### Pressure as a means to set the mean nearest-neighbour distance of SiC2N4 (Pn-3m)

We determine, with PBEsol in VASP, the pressure at which SiC2N4 (Pn-3m) attains a mean nearest-neighbour distance of 1.2698 Å to within 0.0006 Å. Calculations are available only at 0, 1, 2, 3 and 4 GPa.

A first calculation at 0 GPa yields 1.2754 Å. The result so far is too high. Given that pressure usually brings the atoms closer together, 2 GPa is run next and yields 1.2697 Å. This satisfies the tolerance, and the search is complete after two runs. Between the runs, interpolation gives about 1.96 GPa for exactly 1.2698 Å.